The target was a density of 6.11 g/cm³, within 0.30 g/cm³, among 10 crystals of space group Cm. Each candidate was calculated separately with r2SCAN in the unnamed plane-wave code. For all candidates, the mean atomic mass had been known in advance:

```
candidate     mean atomic mass (u)
HfNb                         135.7
Al3Ga3Sb2As4                  69.4
Mg4ZnCd2O7                    35.7
Al3GaHg2Se4                   86.8
GaInSbAs                      95.3
CrPdPt3                      148.7
AlGa2In3P6                    58.1
ZrTi2NbSi8                    42.0
Si6GeSnC4                     34.0
ZrHfV4                        78.9
```

Among crystals of space group Cm, a higher mean atomic mass had mostly gone with a higher density in earlier results, and the candidates were chosen accordingly.

1. The first candidate was Al3GaHg2Se4, with a density of 5.15 g/cm³.
2. This was too low, so a crystal with a higher mean atomic mass came next: HfNb, with 135.7 u. It gave 11.22 g/cm³.
3. A straight line through the last two results put the target at a mean atomic mass of about 94.5 u. Of the remaining candidates, GaInSbAs (95.3 u) came nearest and gave 5.51 g/cm³.

The search was stopped at this point. Judged by the results and by the rule behind the search, the crystal sought should have had a mean atomic mass from 95.3 u to 135.7 u. None of the untried candidates lay within these bounds. The closest value recorded, 5.51 g/cm³, belonged to GaInSbAs.